We search 11 crystals that contain cobalt for a formation energy of −1.0592 eV/atom, with a tolerance of 0.0400 eV/atom, calculating one candidate at a time with PBEsol in GPAW. We already know the mean atomic mass of all the candidates. The values are listed below.

```
candidate       structure  mean atomic mass (u)
CoAs                 Pnma                  66.9
Ti2CoCu            P4/mmm                  54.6
FeCoNiPt           P4/mmm                  92.1
CoPtB2             P2_1/m                  68.9
CoW4P              P4/mcc                 137.5
CoPdGe2            Pmn2_1                  77.7
FeCo3                Pmmm                  58.2
MgCo3O4                Pm                  33.1
Co3Mo          Cu3Au type                  68.2
BeCoNiGe            F-43m                  49.8
Mg4Zn2CoNiF16         P-1                  27.1
```

Earlier results for crystals that contain cobalt show that those with a higher mean atomic mass mostly have a higher formation energy, and we use this to guide the choice.

Our first candidate, Mg4Zn2CoNiF16, gives −2.7307 eV/atom. Since the value is too low, we try FeCoNiPt, whose mean atomic mass is higher at 92.1 u. The result is −0.0680 eV/atom. A linear estimate from the last two results suggests a mean atomic mass of about 67.9 u. Among those left, Co3Mo is nearest, with 68.2 u. Its result is −0.0494 eV/atom. The result for Co3Mo moved away from the target, against the rule of thumb, so the mean atomic mass is not all that matters. The search continues. To bring the value down, we pick a crystal with a lower mean atomic mass: BeCoNiGe, at 49.8 u. This gives −0.3342 eV/atom. Too high. A lower mean atomic mass should help, so MgCo3O4 is next, with a mean atomic mass of 33.1 u. It gives −1.0792 eV/atom. That matches the target of −1.0592 eV/atom within the tolerance, and the search is complete after five runs.